## Selecting from crystals of space group R3 by shear modulus

The task is to find, among 13 crystals of space group R3, a crystal whose shear modulus is 29.6 GPa, with a tolerance of 4.0 GPa. Each candidate is calculated in turn using PET-OMat-S in UPET 0.3.1. The following table shows the volume per atom of the candidates, as found in earlier calculations.

```
candidate	volume per atom (Å³)
ScAl3Ga4S12	18.7
LiNbMoO6	12.3
Ru4Ge3Pb	15.9
CrAlMo4N6	9.6
Y3Au3SeS5	25.2
InFeBi2O6	13.9
Ga3InS6	19.8
YAl3O6	9.9
HfTi2MnO6	11.5
Fe3PdIr3	13.6
Fe6RuOsC8	8.9
Fe3RuSi4	11.6
K6NbSbSe8	34.0
```

Earlier results for crystals of space group R3 show that those with a larger volume per atom mostly have a lower shear modulus. This guides the choice of the next candidate.

1. First, HfTi2MnO6 is calculated, giving 64.4 GPa.
2. As the result lies above the target, the next choice is Ru4Ge3Pb, with a larger volume per atom of 15.9 Å³. It gives 56.0 GPa.
3. Since the value exceeds the target, the next candidate should have a larger volume per atom. This is Ga3InS6, at 19.8 Å³, which yields 21.8 GPa.
4. Assuming a straight line through the last two results gives an estimated volume per atom of 18.9 Å³. Of the candidates still open, ScAl3Ga4S12, with 18.7 Å³, is closest. It gives 32.5 GPa.

The result fits the target, so this is the crystal in question. In all, four runs were made.